## Locating the share of Sb replaced by As at which GaAlSb2 (Cm) attains a given shear modulus

The aim here is to find the share of Sb replaced by As for which GaAlSb2 (Cm) has a shear modulus of 37 GPa, within 1 GPa, using PBE calculations in the unnamed plane-wave code. Runs are limited to 0, 25, 50, 75 and 100 %, and no intermediate settings are available.

We begin at 25 %, which gives 31 GPa. Because this is below the target and one run cannot show the trend, a second run at 50 % is needed. It yields 32 GPa. Since the last step moved toward the target but fell short, the next setting is 75 %, further along. The result is 37 GPa. This lies within the tolerance, and the search is complete after three runs in total.